The aim is to find the strain along [010] under uniaxial stress at which the volume per atom of Y3Hf3CoHg2 (Amm2) reaches 22.547 Å³, within 0.007 Å³. Calculations with PBEsol in the unnamed plane-wave code answer this. Runs could be carried out at -2.4, -1.6, -0.8 and 0 % and at no other setting.

The initial setting is 0 %. It gives 22.650 Å³. The value obtained so far was too high. It is known that stretching a crystal usually gives it more volume. The next run therefore used -0.8 %, on the side this points to. It gave 22.596 Å³.

A straight line through the last two runs reaches the target at about -1.53 %. The nearest available setting is -1.6 %, which gives 22.546 Å³. The result meets the target of 22.547 Å³ within the tolerance. No further run is needed, and the search ends after three runs.